The search covers 9 crystals of the CdI2 type and seeks a lattice parameter a of 3.3907 Å, within 0.0200 Å. The lattice parameter a of each candidate is calculated separately with r2SCAN+D3(BJ) in the unnamed code. For all candidates, the mean atomic mass is already available, as listed below.

| candidate | mean atomic mass (u) |
|---|---|
| ZrSe2 | 83 |
| TiSe2 | 69 |
| SiS2 | 31 |
| SnSe2 | 92 |
| HfSe2 | 112 |
| HfS2 | 81 |
| HfTe2 | 145 |
| HfO2 | 70 |
| TiS2 | 37 |

For crystals of the CdI2 type, earlier results indicate that the mean atomic mass and the lattice parameter a mostly rise together: a higher mean atomic mass tends to accompany a larger lattice parameter a. The choice of candidates follows this.

1. The calculation for ZrSe2, taken first, yields 3.7856 Å.
2. Too high a value calls for a lower mean atomic mass, so TiS2 (37 u) follows. It gives 3.4032 Å.

This crystal matches the target 3.3907 Å, so the search stops here after two runs.